Looking through crystals that contain gallium for the required shear modulus

Among 12 crystals that contain gallium, I am looking for one with a shear modulus of 40.5 GPa, within 3.0 GPa. I calculate the shear modulus one candidate at a time with MACE-MPA-0 in MACE 0.3.16. Before choosing, I collected the formation energy of each candidate from earlier calculations, as shown in the following table.

| candidate | formation energy (eV/atom) |
|---|---|
| ScGaCu2O4 (C2/m) | -1.96 |
| AlGaIn6Te7S (Cm) | -0.36 |
| Y5GaN6 (P-6m2) | -1.36 |
| Al2Ga3Sb3As2 (Cm) | -0.24 |
| Sc2Zr2GaIn (P-6m2) | -0.32 |
| Al2Ga3InSb6 (P31m) | -0.16 |
| LuGaO3 (R3) | -2.78 |
| ZnGa2In2CdO8 (Pm) | -1.73 |
| ScAlGaN3 (P3m1) | -1.04 |
| Sc3Ga2InN6 (C2/m) | -0.88 |
| Mg6ScAl2GaO12 (Pm) | -2.73 |
| MgAl3GaCdO8 (R3m) | -2.63 |

I used a trend from earlier results for crystals that contain gallium. Those with a higher formation energy mostly have a lower shear modulus.

1. Starting with Al2Ga3InSb6, I get 24.1 GPa for the shear modulus.
2. The value is below the target. I therefore chose Sc3Ga2InN6, with its lower formation energy of -0.88 eV/atom, and got 109.9 GPa.
3. Drawing a straight line through the two latest results suggests a formation energy of roughly -0.30 eV/atom. The closest remaining crystal is Sc2Zr2GaIn, at -0.32 eV/atom, which yields 44.0 GPa.
4. From a linear estimate over the last two runs, the formation energy should be about -0.29 eV/atom. The closest remaining candidate is Al2Ga3Sb3As2 at -0.24 eV/atom, which gives 27.4 GPa.

At this stage I have no further candidate to try. According to my results and the rule behind the search, the formation energy of the wanted crystal should be between -0.32 eV/atom and -0.24 eV/atom, and none of the untried crystals lies there. The closest I reached was 44.0 GPa, for Sc2Zr2GaIn.